**Choosing among crystals that contain sodium by density of states near the Fermi level**

This example searches among 11 crystals that contain sodium. The goal is a density of states near the Fermi level of 0.45 states/eV per atom, within 0.03 states/eV per atom. Each run calculates one candidate with LDA in FLEUR. The crystal structures were relaxed beforehand with PBE.

For every candidate we already know the mean atomic mass. The table gives it.

| candidate | structure | mean atomic mass (u) |
|---|---|---|
| NaAg2 | cubic Laves | 79.58 |
| NaVS2 | R-3m | 34.51 |
| Na3SeS2 | P4/mmm | 35.34 |
| Na2Zn | I4/mcm | 37.12 |
| NaSrGa6 | P4/mmm | 66.12 |
| NaVS2 | R3m | 34.51 |
| Na2GePbS4 | C2/m | 56.76 |
| NaVS2 | P-3m1 | 34.51 |
| Na4Cd2CS2 | P4/mmm | 43.66 |
| NaCoCuS2 | P3m1 | 41.92 |
| NaHg | Cmcm | 111.79 |

To choose, we look at earlier results for crystals that contain sodium. There, a lower density of states near the Fermi level mostly goes with a higher mean atomic mass.

1. The first candidate is NaHg. Its density of states near the Fermi level comes out as 0.39 states/eV per atom.
2. This is too low. So we pick a crystal with a lower mean atomic mass: NaAg2, with 79.58 u. It gives 0.29 states/eV per atom.
3. For NaAg2 the value moved the wrong way. The rule of thumb fails here. The mean atomic mass alone does not decide the result. We continue. We are too low. A crystal with a lower mean atomic mass should help. NaSrGa6 has 66.12 u and gives 0.46 states/eV per atom.

The search ends here, since this crystal is the one we looked for.